For Al3SbAs2 (P3m1), the volume per atom is to be brought to 24.86 Å³, within 0.02 Å³, by choice of strain along [0001] under uniaxial stress. Each run is a calculation with PBEsol in VASP. Only the following settings are available for calculation: -1.5, -0.75, 0, +0.75 and +1.5 %.

A first calculation at 0 % returns 24.97 Å³. The last result is too high, and stretching a crystal usually gives it more volume. Accordingly, -1.5 % is tried next. It yields 24.76 Å³. The linear estimate from the last two runs is about -0.79 %. The next run is at the nearest setting, -0.75 %, and gives 24.87 Å³. The tolerance is met, so no further run is needed.

The runs described above are listed below in the order in which they were made.

```
strain (%),volume per atom (Å³)
0,24.97
-1.5,24.76
-0.75,24.87
```